At which pressure does AlB7N8 (Imm2) attain a lattice parameter c of 4.4843 Å, within a tolerance of 0.0010 Å? Calculations with LDA in CP2K 2026.2 are used to answer this. Runs can be carried out at 0, 1.5, 3 and 6 GPa only.

A first calculation is carried out at 6 GPa. It gives 4.4697 Å.

At this stage the result is too low. It is known that pressure usually shortens the lattice parameters. The search therefore moves to 1.5 GPa, where the calculated value is 4.4845 Å.

This value agrees with the target of 4.4843 Å within the tolerance, so no further run is required.

The setting at which the value would equal 4.4843 Å exactly is, by interpolation, about 1.56 GPa.